### A search over crystals that contain nickel for a target longitudinal speed of sound

Take 12 crystals that contain nickel. We look for a longitudinal speed of sound of 5.543 km/s, with a tolerance of 0.100 km/s. We calculate one crystal after another with MACE-MPA-0 in MACE. First, the known values. Earlier calculations give each candidate's mean nearest-neighbour distance, as listed here.

| candidate | mean nearest-neighbour distance (Å) |
|---|---|
| Ni3PtSi3Ge (Pm) | 2.342 |
| Nb2NiRuSi2 (R-3m) | 2.471 |
| Co3Ni4Si4 (P3m1) | 2.298 |
| CoNi2Cu (P2/m) | 2.487 |
| NiCu6 (C2/m) | 2.538 |
| Co2NiRuGe4 (Pm) | 2.390 |
| CoNiB2 (P2_1/m) | 1.955 |
| Ni4CuAgTe8 (F-43m) | 2.596 |
| Co6NiPd (Pmm2) | 2.471 |
| Fe5CoNi2B8 (Pm) | 1.957 |
| YCo3Ni2 (Cmmm) | 2.464 |
| MnFe2Ni7Pt2 (Pmmm) | 2.547 |

Earlier results for crystals that contain nickel show a trend. Those with a larger mean nearest-neighbour distance mostly have a lower longitudinal speed of sound. We use this to guide the choice.

The first candidate is Nb2NiRuSi2. Its longitudinal speed of sound comes out at 5.164 km/s. The result is too low, so the next mean nearest-neighbour distance should be smaller. Co2NiRuGe4 has 2.390 Å. It gives 5.152 km/s. The rule of thumb fails for Co2NiRuGe4. Its result is further from the target. The mean nearest-neighbour distance is only part of the picture. We fell short. So we pick Co3Ni4Si4, which has a smaller mean nearest-neighbour distance of 2.298 Å. The result is 6.383 km/s. Fit a line through the two latest results. It suggests a mean nearest-neighbour distance of roughly 2.361 Å. Among the rest, Ni3PtSi3Ge is closest with 2.342 Å. That gives 5.510 km/s. That result falls inside the tolerance. The search ends here with this crystal, after four runs.